The aim is to find the strain along [110] under uniaxial stress at which GaAs (zinc blende) has a density of 5.25 g/cm³, within 0.01 g/cm³. The density is calculated with bond-order in LAMMPS. Calculations are available only at 0, +1.5, +3 and +4.5 %.

At 0 %, the first run yields 5.29 g/cm³.

Given that stretching a crystal usually lowers its density and that the present value is too high, the next run uses +3 %. Its result is 5.21 g/cm³.

Drawing a straight line through the last two results gives about +1.5 % for the target. We use +1.5 %, the nearest available setting, and obtain 5.25 g/cm³.

This run is within the tolerance, and the search concludes after three runs.